Locating the strain along [110] under uniaxial stress at which Li2SnPb (P4/mmm) reached the desired mean nearest-neighbour distance

For Li2SnPb (P4/mmm), the aim was to find the strain along [110] under uniaxial stress at which the mean nearest-neighbour distance came to 3.0299 Å, to within 0.0010 Å. This was done by calculations with vdW-DF-cx, using SIESTA 5.4.2. Only the settings -3, -1.5, 0, +1.5 and +3 % were open to calculation.

At +3 %, the first calculation yielded 3.0417 Å.

The current result was too high. As stretching a crystal usually moves its atoms apart, the setting was moved to 0 %, where the value came out at 3.0305 Å. This lay within the tolerance of the target, and the search ended there after two runs.